Among 10 crystals that contain nitrogen, one with an effective electron mass of 0.105 mₑ within 0.010 mₑ is the goal. We compute the effective electron mass candidate by candidate with PBE+D3 in SIESTA. The structures we use had previously been relaxed with a different method, PBE. Earlier calculations supply the band gap for all candidates, and the table below lists them.

| candidate | structure | band gap (eV) |
|---|---|---|
| Si2Ge3SnN8 | Pm | 2.006 |
| AlGa2In2N5 | C222 | 0.778 |
| Al3GaIn2N6 | Cm | 1.540 |
| Si3Ge3N8 | Cc | 3.143 |
| Si4GeSnN8 | Pm | 2.833 |
| ZnAl6SiN8 | Pm | 3.548 |
| Mg2SiSnN4 | I-4 | 2.135 |
| Al2Ga3InN6 | P-4m2 | 1.490 |
| AlCuNCl | P3m1 | 2.032 |
| AlGa2In2N5 | C222_1 | 0.775 |

For crystals that contain nitrogen, earlier results link a larger band gap to a larger effective electron mass in most cases, and the search relies on this link.

A calculation for AlCuNCl, the first candidate, yields 0.369 mₑ. Too high, so we pick a crystal with a smaller band gap. The choice is AlGa2In2N5 (C222_1), at 0.775 eV, which gives 0.110 mₑ. This crystal is the one the search looks for, so the search ends.